The search covered 14 crystals of space group Pm-3m that contain sulfur, and the aim was a transverse speed of sound of 3.351 km/s, within 0.080 km/s. The transverse speed of sound was obtained for each candidate in turn with PET-OMAD-S in UPET. For every candidate, the mean atomic mass had been known beforehand. The values are given below.

```
candidate  mean atomic mass (u)
Ba3MgS4                    70.6
MgPb3S4                    96.8
La4SeS3                    91.3
BaCa3S4                    48.2
Pb4Se3S                   137.2
Na8SO3                     22.0
Pb4TeS3                   131.6
Pb4Te3S                   155.5
Y4SeS3                     66.3
SrCa3S4                    42.0
La4PS3                     85.3
Na8SeS3                    29.9
YSc3S4                     44.0
Mg4Se3S                    45.8
```

The selection was guided by earlier results for crystals of space group Pm-3m that contain sulfur, in which the transverse speed of sound was mostly lower where the mean atomic mass was higher.

The first crystal calculated was SrCa3S4. Its transverse speed of sound came out at 3.565 km/s. Too high a value led to BaCa3S4, whose mean atomic mass of 48.2 u was higher. The calculation gave 3.280 km/s. This crystal was therefore the one sought, and the search ended after two runs.